For WMo3O12 (Pm), the biaxial strain in the (001) plane is sought at which the minimum direct gap equals 2.09 eV within 0.01 eV. The search uses rev-vdW-DF2 as implemented in Quantum ESPRESSO 7.5. The set of permitted settings is limited to -1.5, -1, -0.5 and 0 %, and any run must use one of these.

A first calculation at 0 % returns 2.26 eV. The first run was made at one end of the range of settings, and its value came out too high. Only settings on one side of it therefore remain, so -0.5 % was run next, giving 2.17 eV. On a linear estimate from the two most recent runs, the target lies near -0.94 %. A run at -1 %, the nearest available setting, gives 2.09 eV. The target is reached to within tolerance, and the search ends.